At which pressure does the lattice parameter c of ScAuGe (P6_3mc) reach 6.54 Å, within 0.02 Å? Calculations with TPSS in VASP answer this question. For this search, the permitted settings are 0, 5, 10 and 15 GPa and no others.

A first run at 0 GPa results in 6.80 Å. It is known that pressure usually shortens the lattice parameters. As the current value is too high, the next setting is 10 GPa, and it gives 6.53 Å. The target of 6.54 Å is met within the tolerance, and no further runs are needed.